At which biaxial strain in the (001) plane does the strain normal to the plane of Ti6CN5 (C2/m) reach −1.6 %, within 0.2 %? Calculations with PET-OMat-S in UPET 0.3.1 are used to answer this question. Calculations are available only at the following settings: -3, -1.5, +1.5 and +3 %.

At +1.5 %, the starting point, the calculation returns −0.9 %. It is well established that a crystal that is stretched in a plane usually gets thinner across it. As the current result was too high, the setting +3 % was the sensible next choice, and it returned −1.7 %. The value is acceptably close to −1.6 %, and no further runs are required.